At which pressure does the lattice parameter a of La2AlFeO6 (Fm-3m) reach 7.605 Å, within 0.006 Å? I answer this with PBEsol+U calculations in the unnamed plane-wave code. For this exercise, runs are possible at 0, 2.5, 5 and 7.5 GPa only.

Starting at 2.5 GPa, I obtain 7.646 Å. The current result is too high. I use the fact that pressure usually shortens the lattice parameters to choose the side, and run 5 GPa. The result is 7.616 Å.

Still not far enough, although the direction is right. The run at 7.5 GPa gives 7.588 Å. Neither 5 GPa nor 7.5 GPa gives a result within the tolerance, although they are neighbours and 7.605 Å lies between their results. There is no setting in between to try. The closest is 5 GPa, at 7.616 Å, and a straight line between the two results suggests about 6.0 GPa.